Pressure and the lattice parameter b of Ga4Mo (Immm)

Calculations with PBEsol, performed in VASP 6.6.1, are used to determine the pressure at which Ga4Mo (Immm) attains a lattice parameter b of 5.81 Å, within 0.01 Å. Calculations can be carried out only at the following settings: 0, 2, 4 and 8 GPa.

Starting at 0 GPa, the calculation gives 5.92 Å. At this stage the result was too high. It is known that pressure usually shortens the lattice parameters. Accordingly, the search moved to 4 GPa, where the calculated value was 5.85 Å. The straight line through the two most recent points crosses the target at about 6.3 GPa. A run at 8 GPa, the nearest available setting, gives 5.79 Å. The search ended without a matching setting. The results for 4 GPa and 8 GPa, adjacent among the available settings, bracket the target of 5.81 Å, yet both lie outside the tolerance. The nearest result, 5.79 Å, belongs to 8 GPa, and a straight line between the two results reaches the target at approximately 6.7 GPa.